Search among crystals of space group R3m for a specified volume per atom

For 11 crystals of space group R3m, the task is to find one whose volume per atom equals 27.07 Å³ within 0.50 Å³, by calculating the volume per atom of single candidates in UPET 0.3.1 with PET-MAD-S 1.6.

For guidance, the mean atomic mass of every candidate, known in advance, is tabulated below.

```
candidate   mean atomic mass (u)
Nb5Ge2SnC2                  75.3
BaHfNCl                     91.3
SiSn3C                      79.2
GaBSbN                      54.1
Zn5Cd2Se7                   78.9
SiSn                        73.4
CaSnNCl                     52.1
AgCNO                       37.5
Al2In3Sb4P                  91.6
InBN2                       38.4
ZnPtAs2                    102.6
```

Earlier results for crystals of space group R3m show that those with a higher mean atomic mass mostly have a larger volume per atom. This is used to guide the choice of candidates. CaSnNCl was calculated first and yielded 21.55 Å³. Being below the target, the result points to a higher mean atomic mass. For SiSn (mean atomic mass 73.4 u), the calculation gave 27.09 Å³. The result lies within the tolerance, and the crystal is taken as the one that was looked for.